Which of 9 crystals that contain palladium has a shear modulus of 45.91 GPa, within 2.00 GPa? The shear modulus is calculated with PET-OMat-S in UPET 0.3.1, one candidate at a time. Each candidate's mean nearest-neighbour distance, known from earlier calculations, is given in the following table.

\begin{tabular}{lr}
\hline
candidate & mean nearest-neighbour distance (Å) \\
\hline
Ni5Pd3Si2Ge6 (Pm) & 2.402 \\
Al4CuPd (P4/mmm) & 2.536 \\
CoPdB2 (P2\_1/m) & 1.985 \\
Fe2NiPdB2 (Cm) & 2.101 \\
Ni3Pd3C2 (C2) & 1.953 \\
NiPdSiGe (Pmn2\_1) & 2.406 \\
Mn2FeNi12Pd (Pmmm) & 2.494 \\
Pd8Si3Ge (Pm) & 2.442 \\
Cd3CoAgPd3 (P4mm) & 2.781 \\
\hline
\end{tabular}

Among crystals that contain palladium, a larger mean nearest-neighbour distance has mostly gone with a lower shear modulus in earlier results. The search uses this as a guide.

The search begins with Cd3CoAgPd3, which gives 30.16 GPa.

Since the result is too low, Al4CuPd is chosen for its smaller mean nearest-neighbour distance (2.536 Å). It gives 45.04 GPa.

Here the result falls within the tolerance, identifying this crystal as the one looked for.